Choosing among crystals that contain cobalt by their densities of states near the Fermi level

Problem: find a crystal among 8 crystals that contain cobalt with a density of states near the Fermi level of 0.9 states/eV per atom, within 0.1 states/eV per atom. Method: calculate the density of states near the Fermi level with PBE in FLEUR, candidate by candidate. The geometry of each crystal was taken from a previous relaxation with LDA. Each candidate's mean atomic mass is already available, as the table shows.

\begin{tabular}{lr}
\hline
candidate & mean atomic mass (u) \\
\hline
AlCo2Mo (Heusler) & 60 \\
Co2Ru (Amm2) & 73 \\
Al2CoNi (P4/mmm) & 43 \\
Al4CoNi2Ag (P4/mmm) & 49 \\
ZrCo2 (cubic Laves) & 70 \\
CoSi2 (fluorite) & 38 \\
NbAl6Co (C2/m) & 39 \\
CoNiRuSi6 (Imm2) & 43 \\
\hline
\end{tabular}

The choice is guided by earlier results for crystals that contain cobalt, in which a higher mean atomic mass mostly comes with a higher density of states near the Fermi level. First, Al2CoNi is calculated. The result is 0.5 states/eV per atom. The result is below the target. We therefore turn to a crystal with a higher mean atomic mass, namely AlCo2Mo (60 u), and obtain 0.9 states/eV per atom. This is the crystal we were looking for, so the search ends here.